Films that contain titanium: matching a target density of states near the Fermi level

Target: a density of states near the Fermi level of 0.592 states/eV per atom, within 0.040 states/eV per atom. The candidates are 14 films that contain titanium. Their density of states near the Fermi level is calculated one by one with PBEsol in GPAW.

The table below shows the mean nearest-neighbour distance for each candidate. These values come from earlier calculations.

| candidate | crystal structure | film | mean nearest-neighbour distance (Å) |
|---|---|---|---|
| TiAlCo2(110) | P4/mmm | 8.3 Å | 2.4294 |
| TiSi2(001) | Cmcm | 10.7 Å | 2.4661 |
| Ti5Si2Ge8(010) | – | 11 Å, Si at the surface | 2.5867 |
| HfTiCrN3(010) | Imm2 | 8.6 Å | 2.0740 |
| Ti2AlGa(110) | Pmmm | 6.9 Å | 2.7369 |
| TiGaNiRu(110) | P4mm | 4.3 Å | 2.4486 |
| Ti2Ga(10-10) | P6_3/mmc | 7.8 Å | 2.5770 |
| TiN(110) | rock salt | 4.5 Å | 2.0458 |
| TiNiSi2(001) | Pmmn | 14.5 Å | 2.3600 |
| TiPtGe2(010) | Pmc2_1 | 19.3 Å | 2.5328 |
| ZrTiSi3Ge(100) | C2 | 8.7 Å | 2.5333 |
| TiNbSi2(010) | Cmmm | 4.5 Å | 2.5697 |
| TiNbSi4(010) | P2_1/m | 7.1 Å | 2.4649 |
| TiTa(100) | Cmmm | 4.9 Å | 2.7228 |

The candidates are films that contain titanium. For such films that contain titanium, earlier results link a larger mean nearest-neighbour distance with a higher density of states near the Fermi level in most cases. The choice relies on this link. The opening candidate is Ti2AlGa(110), with a result of 1.166 states/eV per atom. Too high. The next pick is TiGaNiRu(110), whose mean nearest-neighbour distance is smaller, at 2.4486 Å. The result is 0.763 states/eV per atom. A linear estimate from the last two results points to a mean nearest-neighbour distance near 2.3263 Å. The closest candidate left is TiNiSi2(001), with 2.3600 Å. Its result is 0.596 states/eV per atom. This is the crystal sought. The search is complete.